Goal: find the thickness of a film with (11-20) faces that gives HgSnCO (R3m) a minimum direct gap of 0.231 eV, to within 0.030 eV. Method: PBE in the unnamed plane-wave code. Runs are possible only at 3.6, 7.2, 10.9 and 14.5 Å.

We start at 10.9 Å. The result is 0.401 eV. The value is too high. We do not yet know the direction, so we try 14.5 Å. This gives 0.231 eV. Close enough. The search stops after two runs.